From a set of 11 crystals of space group P4_2/mmc, a crystal with a formation energy of -0.7485 eV/atom, allowing a deviation of 0.0200 eV/atom, is to be found. Each candidate is calculated individually in VASP at the r2SCAN level. Below, each candidate is listed with its mean nearest-neighbour distance from earlier calculations.

| candidate | mean nearest-neighbour distance (Å) |
|---|---|
| PtTe | 2.61 |
| PtS | 2.32 |
| PtO | 2.05 |
| PtSe | 2.44 |
| CuO | 1.94 |
| SnS | 2.68 |
| Ti2AlW | 2.56 |
| LiAg2Sn | 2.79 |
| MnPtBi | 2.79 |
| AlWMo2 | 2.55 |
| BaSrZrTiO6 | 2.16 |

Among crystals of space group P4_2/mmc, earlier results show that the formation energy is mostly higher where the mean nearest-neighbour distance is larger. The candidates are chosen with this in mind. A first calculation is made for PtS, yielding -0.5461 eV/atom. A smaller mean nearest-neighbour distance is sought in the next candidate because the last result lies above the target. This leads to PtO, with 2.05 Å, which gives -0.4091 eV/atom. The result for PtO moved away from the target, contrary to the rule of thumb, which shows that the mean nearest-neighbour distance is not the only factor. The search is continued. A smaller mean nearest-neighbour distance is sought in the next candidate because the last result lies above the target. This leads to CuO, with 1.94 Å, which gives -0.7397 eV/atom. With this result inside the tolerance, the crystal is identified as the one sought, after three runs.